**Setting the mean nearest-neighbour distance of SrRuO3 (I4/mcm) through the strain along [001] under uniaxial stress**

Runs with PBE in VASP are to find the strain along [001] under uniaxial stress at which the mean nearest-neighbour distance of SrRuO3 (I4/mcm) is 2.121 Å, within 0.001 Å. Choice of setting is restricted to 0, +1, +2 and +3 %.

At 0 % the result is 2.115 Å. So far the value is too low. It is known that stretching a crystal usually moves its atoms apart, so the next run uses +2 % and gives 2.121 Å. That meets the target of 2.121 Å within tolerance after two runs. Search complete.